For Ti2N (I4_1/amd), we look for the biaxial strain in the (001) plane that brings the density to 4.92 g/cm³, allowing a deviation of 0.01 g/cm³, and we do so by running GFN1-xTB calculations in tblite. Here the choice is limited: a run can be performed at -3, -1.5, 0 and +1.5 %, and at no other setting.

We begin at −3 %, where the calculation yields 5.08 g/cm³. We know that stretching a crystal usually lowers its density. With the current value too high, this points us toward 0 %, and the run there gives 4.96 g/cm³. If we draw a straight line through the last two results, it meets the target at roughly +1.0 %. We therefore run at +1.5 %, the closest setting available, and obtain 4.92 g/cm³. That falls within the tolerance, so no further runs are needed, and the search is complete after three runs.